The aim is to find the shear strain between [11-20] and [1-100] at which the band gap of La2O3 (P-3m1) reaches 3.777 eV, within 0.007 eV. This is determined by calculations with WC in SIESTA. No settings other than 0, +1.8, +3.6 and +5.4 % are accessible in the calculations.

Starting at 0 % gave 3.817 eV. The first run was made at the extreme end of the available settings, and its result was too high. Only settings on one side therefore remain, and +1.8 % was taken next. It gave 3.776 eV. The required value of 3.777 eV is reproduced within the tolerance. No further settings were tried. Interpolation between the runs indicates that exactly 3.777 eV would be reached at about +1.76 %.